How the biaxial strain in the (0001) plane sets the mean nearest-neighbour distance of LiO (P6_3/mmc)

The task: find the biaxial strain in the (0001) plane at which LiO (P6_3/mmc) has a mean nearest-neighbour distance of 1.802 Å, give or take 0.001 Å. Calculations with PET-OMat-S, run in UPET 0.3.1, will answer it. You cannot pick any value you like here. Runs are possible at -1.5, -0.75, 0, +0.75 and +1.5 %, and at no other settings.

To begin, a run at +1.5 % yields 1.820 Å. So far the value is too high. Since stretching a crystal usually moves its atoms apart, the next setting should lie on the side this points to, so we try +0.75 %. It gives 1.814 Å.

From the last two runs, a linear estimate puts the target at roughly -0.75 %. We take -0.75 %, the nearest available setting, and obtain 1.802 Å. Since this lies within the tolerance, no further runs are needed.